At which share of Zn replaced by Pb does the mean nearest-neighbour distance of ZnTe (zinc blende) reach 2.860 Å, within 0.030 Å? We answer this with r2SCAN calculations in the unnamed code. Calculations are available only at 0, 25, 50, 75 and 100 %.

At 50 %, the initial calculation yields 2.797 Å. Too low, but a single point leaves the direction open, so a second run follows at 0 %. It yields 2.647 Å. From a straight line through the last two runs, the target lies near 71 %. Running at the nearest setting, 75 %, yields 2.860 Å. No further adjustment is required, as this result meets the tolerance.